At which biaxial strain in the (001) plane does the density of ZrTi3Si3Ge (Pm) reach 5.255 g/cm³, within 0.010 g/cm³? Calculations with MACE-MPA-0 in MACE answer this. The data set covers -2.4, -1.2, 0, +1.2 and +2.4 % and no other settings.

First run: at 0 %, 5.127 g/cm³.

The last value was too low. It is known that stretching a crystal usually lowers its density. The next run therefore uses -2.4 %, and the result is 5.249 g/cm³. The target is met within the tolerance. The search ends after two runs.